For TiN (rock salt), the thickness of a film with (001) faces is sought at which the work function equals 3.028 eV to within 0.004 eV. The runs are done with PBEsol in GPAW. Runs are available only at 4.2, 8.4, 12.6 and 16.8 Å.

The run at 12.6 Å comes first and gives 3.016 eV. With the result too low and only one run so far, a second is made at 4.2 Å: 2.681 eV. The value moved away from the target. A run at 16.8 Å, in the opposite direction, gives 3.026 eV. This meets the target of 3.028 eV within the tolerance, and the search stops after three runs.